Screening crystals that contain selenium for a required minimum direct gap

Using PBE+D3(BJ) in VASP 6.6.1, we calculate the minimum direct gap of 11 crystals that contain selenium one by one until we find a value within 0.03 eV of 0.18 eV.

The table below lists the volume per atom of each candidate, taken from earlier calculations.

\begin{tabular}{lr}
\hline
candidate & volume per atom (Å³) \\
\hline
Mo2Se3S (P-6m2) & 19.09 \\
MgPbSeS (P3m1) & 27.07 \\
PtSnSe2S2 (P-3m1) & 21.32 \\
Al4SeS3 (P3m1) & 22.15 \\
Ga3In5Te3Se5 (Cm) & 29.63 \\
Ga7InSe4S4 (Cm) & 23.62 \\
ZrHf3Se4S4 (P3m1) & 22.93 \\
In4Se3S (Pmn2\_1) & 28.75 \\
ZnSe2 (Pa-3) & 20.50 \\
W3MoSe4S4 (Pm) & 18.61 \\
MgIn2Se4 (R-3m) & 27.04 \\
\hline
\end{tabular}

We rely on a trend seen earlier for crystals that contain selenium: where the volume per atom is larger, the minimum direct gap is mostly smaller. This helps decide which candidate comes next. The calculation for Al4SeS3, our first candidate, returns 2.36 eV. To bring the value down toward the target, we try a larger volume per atom. Ga3In5Te3Se5, at 29.63 Å³, gives 0.16 eV. That meets the requirement, and this crystal is the one the search was after. The search took two runs.